# Control of the pressure to set the volume per atom of Ta3VO10 (Pm)

Calculations with PBEsol (Quantum ESPRESSO 7.5) are used to find the pressure that brings the volume per atom of Ta3VO10 (Pm) to 12.733 Å³, within 0.050 Å³. Calculations are available only at the following settings: 0, 5, 10, 15 and 20 GPa.

At 0 GPa, the initial calculation yields 13.330 Å³. It is known that pressure lowers the volume per atom. As the value so far is too high, the search moves to 5 GPa, which gives 13.021 Å³. From a straight line through the last two runs, the target lies at about 9.7 GPa. The run at 10 GPa, the closest available setting, gives 12.747 Å³. This lies within the tolerance, and the search ends.